For Sc3GaO6 (R-3), the lattice parameter c depends on the pressure. We look for the setting that gives 14.64 Å, within 0.03 Å, using MACE-MPA-0 in MACE. Not every setting can be computed. The runs are limited to 0, 3, 6 and 12 GPa.

A first calculation at 0 GPa gives 14.86 Å. Here the result is too high. Since pressure usually shortens the lattice parameters, we can tell where to look rather than guess. The next run uses 3 GPa, and it yields 14.70 Å.

The direction was right and the step too short. A run further on, at 6 GPa, gives 14.53 Å. No available setting meets the target. Between the neighbours 3 GPa and 6 GPa the result crosses 14.64 Å, but both miss it by more than the tolerance. The nearer one is 3 GPa, which gives 14.70 Å. Drawing a straight line between them, we would expect the target at about 4.1 GPa.